### Finding a crystal with a wanted formation energy among crystals that contain zirconium

The question was which of 13 crystals that contain zirconium has a formation energy of -3.46 eV/atom, within 0.10 eV/atom. The formation energy had to be calculated with r2SCAN in GPAW 26.7.0 for one candidate at a time.

Below is the mean atomic mass of every candidate, which did not need to be calculated:

```
candidate        structure  mean atomic mass (u)
Ba3ZrTi2O9            Amm2                  49.5
ZrTiS4                R-3m                  44.6
Zr3Mo3C2N4            P3m1                  53.5
Zr2Hf2NbC3N2          Imm2                  69.6
ZrHfTaSi                Pm                 119.7
ZrPtSi        half-Heusler                 104.8
ZrNbO4            P2_12_12                  41.4
ZrHf2NbSi4            Pmm2                  81.7
ZrTiNbN3              Imm2                  45.7
Sr2ZrSnO6             I4/m                  48.1
Zr3Hf3N4O6              Cm                  60.1
ZrTa7Si8              Pmmm                  98.9
Zr3HfO8               C222                  48.3
```

For crystals that contain zirconium, earlier results indicate that the formation energy is mostly higher where the mean atomic mass is higher. The choice of candidates followed this.

The search began with Zr3Hf3N4O6, which gave -2.95 eV/atom.

Since this exceeds the target, I turned to a crystal with a lower mean atomic mass, namely Ba3ZrTi2O9 (49.5 u), and obtained -3.44 eV/atom.

This crystal is therefore the one sought, found after two runs.